## Pressure and the density of CaC2 (I4/mmm)

The aim is to find the pressure for which CaC2 (I4/mmm) has a density of 2.477 g/cm³, to within 0.020 g/cm³. Calculations with PBEsol, carried out in VASP 6.6.1, serve this purpose. Calculations can be performed only at the following settings: 0, 5, 10 and 15 GPa.

The search begins at 10 GPa, where the result is 2.609 g/cm³. The result so far is too high. The relation that pressure raises the density determines the side on which the search continues, and the calculation at 0 GPa yields 2.293 g/cm³. A straight line fitted to the last two values meets the target at approximately 5.8 GPa. The run at 5 GPa, the setting closest to this estimate, returns 2.466 g/cm³. With this result the target of 2.477 g/cm³ is met within the tolerance, and the search is complete.